We search 10 crystals that contain silicon for a volume per atom of 14.2 Å³ within 0.3 Å³, running PBE in VASP for one candidate after another.

The mean atomic mass is available for each candidate beforehand:

```
candidate	structure	mean atomic mass (u)
Zn2SiN	P-3m1	43
ScSiS4	P4/mmm	34
Si4B2F	spinel	22
Si7P	P-43m	28
Si4C3	Im-3m	21
SiO2	P3_121	20
Si4BN3	P1	21
TaSi2	P6_222	79
TaSi2Ge3	P6/mmm	76
TaSi2	F-43m	79
```

The choice of candidate follows a trend seen in earlier results for crystals that contain silicon: a higher mean atomic mass mostly comes with a larger volume per atom.

For Si7P, the first candidate, the calculated volume per atom is 19.9 Å³. Too high. The next candidate, SiO2, has a lower mean atomic mass of 20 u and gives 13.3 Å³. Below the target, so the search turns to a higher mean atomic mass. Si4B2F, at 22 u, yields 14.3 Å³. It is the crystal that was looked for, found after three runs.